Pressure needed to reach a target density in Ti2Ni (Fd-3m)

At which pressure does the density of Ti2Ni (Fd-3m) reach 6.03 g/cm³, within 0.01 g/cm³? This is answered here by calculations with MEAM in LAMMPS. The data set covers the settings 0, 1.5, 3, 4.5 and 6 GPa and no others.

At 0 GPa, the starting point, the result is 5.84 g/cm³.

The value so far is too low. Since pressure raises the density, the next setting to try is 3 GPa, which gives 5.97 g/cm³.

A straight line through the last two runs reaches the target at about 4.4 GPa. The nearest available setting is 4.5 GPa, which gives 6.03 g/cm³.

This is close enough to 6.03 g/cm³ to stop, after three runs in total.